The question is which pressure gives Li2AuSn (F-43m) a mean nearest-neighbour distance of 2.7356 Å, within 0.0030 Å. It was answered by calculations with SCAN in VASP 6.6.1. Bear in mind that we can only look at 0, 1.5, 3, 4.5 and 6 GPa, since those are the settings for which runs can be done here.

At 4.5 GPa, the starting point, the result is 2.7213 Å. The value so far is too low. Since pressure usually brings the atoms closer together, the next setting to try is 1.5 GPa, which gives 2.7523 Å.

A straight line through the last two runs reaches the target at about 3.1 GPa. The nearest available setting is 3 GPa, which gives 2.7360 Å. That is close enough to the target of 2.7356 Å, and the search ends.